The question was which of 13 crystals that contain sulfur has a formation energy of -0.61 eV/atom, within 0.05 eV/atom. The formation energy had to be calculated with PBE in GPAW for one candidate at a time. Below is the mean atomic mass of every candidate, which did not need to be calculated:

```
candidate             mean atomic mass (u)
Zn5SnSe3S3 (P3m1)                    64.89
ZnSO4 (I-4)                          26.91
K6SO5 (P31m)                         28.89
MnZnSO (P3m1)                        42.09
Sc4S3O3 (P2/m)                       32.40
SnPb2S3 (P2_1/m)                    104.88
ZnPbS2 (R-3m)                        84.17
SrFeS2N (P4/mmm)                     44.32
Na2SO4 (Fddd)                        20.29
GaAuSeS (I2_12_12_1)                 94.43
Pb2TeS (Pm)                         143.51
MoTeSO9 (Amm2)                       33.30
ZrSn3TeS7 (R3m)                      66.61
```

Earlier results for crystals that contain sulfur show that those with a higher mean atomic mass mostly have a higher formation energy. I used this to guide the choice of candidates.

The first calculation, for Na2SO4, gave -1.78 eV/atom. To bring the value up, the next crystal needed a higher mean atomic mass. I took GaAuSeS, with 94.43 u, and the result was -0.35 eV/atom. The last two results, taken on a straight line, point to a mean atomic mass of about 80.95 u. With 84.17 u, ZnPbS2 comes nearest of the remaining candidates, and its result was -0.47 eV/atom. From a linear estimate through the last two results, a mean atomic mass of about 72.20 u would be needed. The nearest candidate left was ZrSn3TeS7, at 66.61 u, giving -0.59 eV/atom. This is the crystal sought. The search took four runs in total.